**Search over share of Se replaced by S for a chosen volume per atom in Pb2TeSe (Cm)**

Search over the share of Se replaced by S for Pb2TeSe (Cm), target volume per atom 30.91 Å³, tolerance 0.07 Å³. Method PET-MAD-S 1.6, program UPET. The calculations can be done at 0, 33.3, 66.7 and 100 % and at no other settings.

First run at 33.3 %: 31.81 Å³. Result too high, direction unknown from one point. Run at 0 % gives 32.35 Å³. A linear estimate gives about 89 %. Run at 100 %, nearest possible: 30.93 Å³. The target was 30.91 Å³, and this result is within tolerance. Done.